The search covers 12 crystals that contain lutetium, and ends when a candidate with a maximum zone-centre phonon frequency without LO shift of 700.39 cm⁻¹, within 20.00 cm⁻¹, is found. Each LDA calculation is done in VASP. The volume per atom of each candidate, known from earlier calculations, is listed below.

| candidate | structure | volume per atom (Å³) |
|---|---|---|
| LuTaO4 | P-4m2 | 10.57 |
| Lu2ScGaS6 | P-6m2 | 21.69 |
| LuGaO3 | R3c | 10.85 |
| LuAlO3 | R32 | 10.71 |
| LaLuO3 | P3m1 | 13.72 |
| LuH2 | fluorite | 9.93 |
| LuMg | CsCl type | 23.77 |
| LaLuO3 | R-3c | 14.13 |
| Lu2O3 | P-3m1 | 11.83 |
| LuPtBi | half-Heusler | 23.22 |
| LuScO3 | P3m1 | 11.21 |
| Lu2AlGaO6 | C2/m | 10.51 |

Candidates are picked using a trend seen in earlier results for crystals that contain lutetium, where a larger volume per atom mostly goes with a lower maximum zone-centre phonon frequency without LO shift.

Starting with Lu2AlGaO6, the result is 791.72 cm⁻¹. The value is above the target. The next candidate has a larger volume per atom: LuScO3, at 11.21 Å³, which gives 566.00 cm⁻¹. This is too low, so a crystal with a smaller volume per atom is tried next: LuTaO4, whose volume per atom is 10.57 Å³. It gives 690.81 cm⁻¹. This is the crystal that matches 700.39 cm⁻¹, so the search finishes here.